**A search of crystals that contain aluminium for a given shear modulus**

The question to be answered is which of 11 crystals that contain aluminium has a shear modulus of 31.0 GPa, within 4.0 GPa. The shear modulus is calculated for one candidate at a time with PBEsol in VASP 6.6.1. The following values of the formation energy are available from earlier calculations.

\begin{tabular}{lrr}
\hline
candidate & structure & formation energy (eV/atom) \\
\hline
Al2SbAs & F-43m & -0.233 \\
ScAlAs2 & P4/mmm & -0.739 \\
Al2GaPN2 & Cm & -0.787 \\
Al3Ga2InAs3P3 & Cm & -0.388 \\
BaTaAlPbO6 & F-43m & -2.716 \\
Sc2AlGaN4 & P4/mmm & -1.305 \\
Sc2AlInSi4O14 & C2 & -2.946 \\
AlCo2Ir & P4/mmm & -0.224 \\
Al5Co & R-3c & -0.081 \\
Al2SbAs & P-6m2 & -0.101 \\
Li4Al4Si3Ge & P-43m & -0.236 \\
\hline
\end{tabular}

The selection is guided by earlier results for crystals that contain aluminium, in which a higher formation energy mostly accompanies a lower shear modulus.

1. The search is begun with BaTaAlPbO6, for which 101.6 GPa is obtained.
2. Since the result exceeds the target, the next candidate should have a higher formation energy. Sc2AlGaN4 is chosen (-1.305 eV/atom), and 159.0 GPa is obtained.
3. The rule of thumb is not followed by Sc2AlGaN4, whose result lies further from the target. Factors other than the formation energy must therefore play a part, and the search is continued. As the result is too high, Al5Co is taken next, its formation energy of -0.081 eV/atom being higher. The calculation gives 22.1 GPa.
4. Drawing a straight line through the two most recent results places the target near a formation energy of -0.161 eV/atom. The candidate closest to this is Al2SbAs (P-6m2) (-0.101 eV/atom), which yields 28.0 GPa.

The target of 31.0 GPa is met by Al2SbAs (P-6m2), for which 28.0 GPa is obtained. In all, four runs were needed.